We look for the biaxial strain in the (001) plane that brings the mean nearest-neighbour distance of RbK3Te4Se (Imm2) to 3.0761 Å within 0.0006 Å, using PBE in GPAW 26.7.0. Runs are possible at -1.5, -1, -0.5 and 0 %, and at no other setting.

The first run, at 0 %, gives 3.0843 Å.

The current result is too high. We use the fact that stretching a crystal usually moves its atoms apart and choose -1 % as the next setting. This run gives 3.0781 Å.

A linear estimate puts the target at about -1.32 %. The closest available setting is -1.5 %, which yields 3.0749 Å.

The search ends without a match. Settings -1.5 % and -1 % lie next to each other and enclose the target 3.0761 Å, yet both miss the tolerance. We report -1.5 % as the closest, at 3.0749 Å, and estimate by linear interpolation that the target corresponds to about -1.31 %.